## Finding the biaxial strain in the (001) plane that gives Bi2SeO2 (I4/mmm) a chosen band gap

The target is a band gap of 0.258 eV for Bi2SeO2 (I4/mmm), within 0.020 eV, and the variable to adjust is the biaxial strain in the (001) plane. Each run was a calculation with PBEsol in SIESTA. In practice, runs were possible at the following settings and no others: -1.6, -0.8, 0, +0.8 and +1.6 %.

Starting at 0 % gives a value of 0.359 eV.
This is too high. One result is not enough to tell which way to move, so a second run was done at +1.6 %, and it gives 0.153 eV.
A straight line through the last two runs reaches the target at about +0.78 %. The nearest available setting is +0.8 %, which gives 0.255 eV.
Since this is within the tolerance, the search stopped at this point, having taken three runs.